Using GPAW 26.7.0 with PBEsol+D3(BJ), we screen 9 crystals of three elements one by one for a minimum direct gap of 0.90 eV within 0.20 eV. Before these calculations, each structure was relaxed with PBE+D3(BJ). Known values of mean atomic mass for all candidates are given below.

```
candidate,structure,mean atomic mass (u)
ZnHgCl4,P-4m2,68
AgIO4,I-42m,50
SnSeS,P2_1/m,77
MgGeBr6,R3,72
BiSbSe3,Cm,114
Li4I2O,I4/mmm,43
Ga2TeSe,P6_3mc,87
ZnSnO2,Pmm2,54
Li4I3Cl,P3m1,55
```

Among crystals of three elements, a higher mean atomic mass has mostly gone with a smaller minimum direct gap in earlier results, and this guides the search.

First, Li4I3Cl is calculated: 4.23 eV. Too high. A higher mean atomic mass is needed, so Ga2TeSe (mean atomic mass 87 u) is calculated, giving 0.26 eV. The linear estimate is a mean atomic mass of about 82 u. SnSeS, whose mean atomic mass is 77 u, comes nearest and gives 0.84 eV. The search stops here: this is the crystal sought.